Finding the right biaxial strain in the (100) plane for a chosen mean nearest-neighbour distance in NbRu2Mo (P4/mmm)

The task is to find the biaxial strain in the (100) plane at which NbRu2Mo (P4/mmm) has a mean nearest-neighbour distance of 2.714 Å, within 0.001 Å, using MS2 calculations in VASP. Not every setting is open to calculation. Runs can be carried out at -0.75, 0, +0.75 and +1.5 % only.

The first run, at +0.75 %, gives 2.709 Å.

It is well established that stretching a crystal usually moves its atoms apart. Given that the current value is too low, +1.5 % is the natural next choice, and it yields 2.714 Å. Close enough: the search is complete.